### How to search crystals that contain aluminium for a target minimum direct gap

We have 8 crystals that contain aluminium, and we want to find one with a minimum direct gap of 1.041 eV, within 0.090 eV. The minimum direct gap is calculated with PBEsol in ABINIT, one candidate at a time.

Here are the candidates together with their mean nearest-neighbour distances, taken from earlier calculations.

| candidate | structure | mean nearest-neighbour distance (Å) |
|---|---|---|
| Ca2AlSbO6 | Fm-3m | 2.048 |
| BaTiAl2O6 | P4/mmm | 1.978 |
| Al2CuAgSe4 | I-4 | 2.431 |
| VAlS4 | I-4 | 2.171 |
| Al3BAs4 | R3m | 2.309 |
| Sc2AlN3 | P-3m1 | 2.156 |
| AlIn2Sb3 | I-4m2 | 2.749 |
| AlPO4 | P3_221 | 1.567 |

Let us use what is already known about crystals that contain aluminium. For these crystals, earlier results show that a larger mean nearest-neighbour distance mostly comes with a smaller minimum direct gap, and this helps us decide which candidate to try.

We start with AlPO4, whose minimum direct gap comes out as 5.794 eV. The result is above the target. Moving to a larger mean nearest-neighbour distance leads to Al2CuAgSe4, whose mean nearest-neighbour distance is 2.431 Å. The calculation gives 0.898 eV. If we draw a straight line through the last two results, it reaches the target at a mean nearest-neighbour distance of roughly 2.406 Å. The closest remaining candidate is Al3BAs4 (2.309 Å), which gives 0.365 eV. The result for Al3BAs4 does not follow the rule of thumb and moves away from the target. So we should not rely on the mean nearest-neighbour distance alone. The search continues. Since the value is too low, a crystal with a smaller mean nearest-neighbour distance is chosen next. This is VAlS4, with 2.171 Å, and it gives 1.034 eV. This matches the target of 1.041 eV, so this crystal is the one we were looking for. The search took four runs.